Search for the biaxial strain in the (100) plane that gives CeGa6Pd (P4/mmm) a target mean nearest-neighbour distance

At which biaxial strain in the (100) plane does CeGa6Pd (P4/mmm) have a mean nearest-neighbour distance of 2.54 Å? A deviation of up to 0.01 Å is accepted. The search uses PBEsol calculations run in GPAW 26.7.0. Calculations can be performed at -3, -2, -1 and 0 % and at no other setting.

The first setting is 0 %. It yields 2.59 Å.

The current value is too high. It is known that stretching a crystal usually moves its atoms apart. The next setting is chosen on that basis. The run uses −2 %. It gives 2.56 Å.

The last two results define a straight line. It meets the target near −3.3 %. The next run is at −3 %, the nearest available setting, and gives 2.54 Å.

This matches the target of 2.54 Å closely enough. The search ends.

Below, the runs are listed in the order in which they were carried out.

```
strain (%),mean nearest-neighbour distance (Å)
0,2.59
-2,2.56
-3,2.54
```